From a set of 11 crystals that contain tin, a crystal with a formation energy of −1.9174 eV/atom, within 0.0500 eV/atom, is to be found by successive PBEsol calculations with Quantum ESPRESSO. The following table lists the candidates together with their volume per atom, taken from earlier calculations.

```
candidate,structure,volume per atom (Å³)
SiGeSn2O8,Immm,10.35
Mg2Sn,antifluorite,25.41
Ag3Sn,P6_3/mmc,18.03
Ta6SnSb,Pm-3,18.09
MgSnP2,R3m,24.85
Zn3SnO4,P3m1,13.20
Sc2AgSnN4,P-6m2,13.66
Ni2AuSn,F-43m,14.54
SiGe4SnN8,Pm,12.70
Si2Sn3Pb3,P3m1,32.68
Ba3Al2Sn2,Immm,34.61
```

In previous results for crystals that contain tin, the volume per atom and the formation energy tend to rise together, so a larger volume per atom is taken to indicate a higher formation energy when candidates are selected. A value of −0.2168 eV/atom is obtained for Mg2Sn, the first candidate. Since this result is too high, a crystal with a smaller volume per atom is selected next: SiGeSn2O8, with 10.35 Å³, which gives −1.8938 eV/atom. The target of −1.9174 eV/atom is thus met by this crystal, and no further candidates were examined.